**Finding the biaxial strain in the (0001) plane at which Al2GaInO6 (R3) reaches a target density**

At which biaxial strain in the (0001) plane does the density of Al2GaInO6 (R3) reach 5.424 g/cm³, within 0.010 g/cm³? Calculations with SevenNet-0 in SevenNet are used to find it. Calculations are limited to -2, -1, 0, +1 and +2 %.

A first calculation at 0 % yields 5.566 g/cm³.

The search moves to +2 %, because the value is too high and stretching a crystal usually lowers its density. At +2 % the result is 5.426 g/cm³.

That meets the target of 5.424 g/cm³. Search complete.